**The effective electron mass of crystals of four elements: a search for a target value**

The task is to find a crystal with an effective electron mass of 0.298 mₑ among 9 crystals of four elements. A result within 0.020 mₑ counts. We run LDA in CP2K 2026.2, one candidate at a time. Keep in mind where the structures come from. They were relaxed earlier with PBEsol. The table below lists the minimum direct gap for each candidate. These values come from earlier calculations.

```
candidate   structure  minimum direct gap (eV)
YSc2In3N6          Cm                      1.4
YAlInN3          Imm2                      1.4
Ga4CdSnO8       F-43m                      1.4
AlGa3In2N6         Cm                      1.1
Mg6Te3Se2S         Pm                      1.7
MgZn3Cd2O6         Cm                      0.4
AlInCu2O4       P-3m1                      1.4
Sc6AlInN8       P-42m                      2.1
Y2ScAlO6          R-3                      4.3
```

In earlier results for crystals of four elements, minimum direct gap and effective electron mass mostly rise together. So we pick candidates by their minimum direct gap.

First up: Y2ScAlO6. We get an effective electron mass of 0.820 mₑ. Above the target, so the next candidate should have a smaller minimum direct gap. Sc6AlInN8, at 2.1 eV, gives 0.384 mₑ. A linear estimate from the last two results points to a minimum direct gap near 1.7 eV. The closest remaining candidate is Mg6Te3Se2S, with 1.7 eV. Its result is 0.174 mₑ. So far, nothing fits. Our rule, applied to the results, narrows the minimum direct gap to the range from 1.7 eV to 2.1 eV. We have no untried crystal in that range. The best we found was Sc6AlInN8, at 0.384 mₑ.